## Determination of the pressure at which BeSnTeC (I2_12_12_1) attains a target mean nearest-neighbour distance

The pressure at which the mean nearest-neighbour distance of BeSnTeC (I2_12_12_1) reaches 2.1254 Å, within 0.0020 Å, was sought by calculations at the PBEsol level with VASP. Runs are available at 0, 1.5, 3 and 4.5 GPa only.

A first calculation was made at 4.5 GPa, yielding 2.1011 Å.

A value that is too low has been obtained up to this point. Since pressure usually brings the atoms closer together, the setting 3 GPa is selected next, and the result is 2.1131 Å.

According to a straight line through the last two runs, the target lies at about 1.5 GPa. The closest setting available, 1.5 GPa, gave 2.1261 Å.

The tolerance is met, and the search is concluded with three runs in total.